Using VASP and r2SCAN, we sought the pressure at which the lattice parameter a of HgSe (zinc blende) comes to 6.1525 Å, with a tolerance of 0.0040 Å. No setting other than 0, 0.5, 1 and 2 GPa can be run.

The first run, at 0 GPa, gives 6.1932 Å. The value so far is too high. Since pressure usually shortens the lattice parameters, the next setting is 1 GPa, which gives 6.1542 Å. The target, 6.1525 Å, is met within tolerance, and the search ends.